The aim was a volume per atom of 10.91 Å³ for ZrHfO4 (Pc), with a tolerance of 0.04 Å³, reached by varying the biaxial strain in the (001) plane. All runs were done in UPET 0.3.1 at the PET-MAD-S 1.6 level. Runs were available for -4.5, -3, -1.5 and 0 %, and only for these.

A first run was made at 0 %. It gave 11.26 Å³. -3 % was run next and gave 10.81 Å³. It lay on the side indicated by physics, since stretching a crystal usually gives it more volume and the value so far had been too high.

Since the results at -3 % and 0 % bracketed the target, the next run was at -1.5 %, which lies between them. The result was 11.03 Å³. The search ended without a setting within the tolerance. Settings -3 % and -1.5 %, which were neighbours, gave results on either side of 10.91 Å³. -3 % came closest with 10.81 Å³. Linear interpolation between them placed the target at about -2.3 %.